## Finding the thickness of a film with (100) faces at which SiO2 (rutile) reached a chosen electron affinity

We searched for the thickness of a film with (100) faces at which SiO2 (rutile) had an electron affinity of 3.88 eV, allowing a deviation of 0.01 eV. All runs used PBE in GPAW. We restricted ourselves to 6.3, 10.6, 14.8 and 19 Å, because no calculations could be carried out at any other setting.

We started at 14.8 Å and got 3.92 eV. That was too high. To learn which way the value changed, we ran a second calculation at 19 Å, which gave 3.88 eV. That result fell within the tolerance of the target, and we ended the search after two runs.